The question considered here is which biaxial strain in the (100) plane brings the band gap of NaFeO2 (C2/m) to 1.07 eV, to within 0.01 eV. It is answered by calculations in VASP with r2SCAN. The crystal structures used in these calculations had previously been relaxed with PBE. Runs were possible at 0, +0.8, +1.6 and +2.4 % only, and the discussion below is confined to these settings.

A first run is made at 0 %, yielding 1.03 eV. The value obtained at the extreme setting used first is too low. This leaves only the settings on one side to be examined, beginning with +1.6 %, for which the calculation gives 1.10 eV. A straight line through the last two results reaches the target at about +0.91 %. The nearest available setting is +0.8 %, which gives 1.07 eV. This is sufficiently close to the target value of 1.07 eV, and the search ends here.

The table that follows records each run in turn, from the first to the last.

```
strain (%)  band gap (eV)
0                    1.03
1.6                  1.10
0.8                  1.07
```